At which share of Ti replaced by Nb does the Grüneisen parameter of TiC (rock salt) come to 1.571, within 0.010? We answer this with PBEsol calculations in VASP. We can only run the calculation at 0, 25, 50, 75 and 100 %.

The starting point is 25 %, with a result of 1.661. Too high so far. Since one run gives no direction, we add a run at 0 % and get 1.565.

That is within the tolerance, so the search stops here. To hit 1.571 exactly, interpolation between the runs points to about 1.6 %.